# Screening crystals of space group Cm by effective hole mass

Which of 8 crystals of space group Cm has an effective hole mass of 0.555 mₑ, within 0.100 mₑ? I calculate the effective hole mass with PBEsol+D3(BJ) in SIESTA, one candidate at a time. All structures come from an earlier relaxation with PBEsol.

From earlier calculations I already know the minimum direct gap of each candidate:

\begin{tabular}{lr}
\hline
candidate & minimum direct gap (eV) \\
\hline
Mg2Al3InO8 & 3.069 \\
Al2GaInO6 & 2.166 \\
LiLu4CuAg2S8 & 1.682 \\
ZnCd3Se4 & 0.770 \\
AlIn4P5 & 1.157 \\
AlGa6InN8 & 1.577 \\
Al5InN6 & 2.607 \\
Mg2Zn3O5 & 1.629 \\
\hline
\end{tabular}

Within crystals of space group Cm, the earlier data show that a larger minimum direct gap usually means a larger effective hole mass. This guides which crystal I look at next.

First I calculate ZnCd3Se4, which gives 0.199 mₑ. Too low, so the next candidate should have a larger minimum direct gap. I pick AlIn4P5, with 1.157 eV, which gives 0.188 mₑ. The result for AlIn4P5 moved away from the target, against the rule of thumb, so the minimum direct gap is not all that counts. I carry on with the search. Since the value is too low, I choose a crystal with a larger minimum direct gap, namely AlGa6InN8 at 1.577 eV. Its result is 0.516 mₑ. With this crystal I have found the one with 0.555 mₑ, after three runs in all.